# Screening crystals of three elements for a given effective hole mass

This section identifies which of 10 crystals of three elements reaches an effective hole mass of 1.31 mₑ to within 0.06 mₑ. Each candidate is calculated in turn with PBEsol in the unnamed plane-wave code.

Earlier calculations provide the band gap of each candidate, listed as follows.

```
candidate  structure  band gap (eV)
AgAuO           Cmme            0.4
KNa2Cl3         Immm            4.9
Al5Sb4As         R3m            0.4
Al3Ga2As5        R3m            1.0
Y2ReO5          P4/n            0.8
Ga2BP3        Cmc2_1            1.0
Al4SeS3           Pm            1.7
Sn2As2O7       Fd-3m            2.3
HfSn3O8        P-42m            1.7
Mg3Cd2O5        Immm            1.4
```

For crystals of three elements, earlier results indicate that the effective hole mass is mostly larger where the band gap is larger. This trend guides the search. The first candidate is Sn2As2O7, with a calculated effective hole mass of 2.94 mₑ. To lower the result, we select AgAuO, with a smaller band gap of 0.4 eV. Its value is 0.27 mₑ. Being below the target, the result calls for a larger band gap. The next candidate, HfSn3O8 at 1.7 eV, gives 1.34 mₑ. It is the crystal that was looked for, and the search ends here.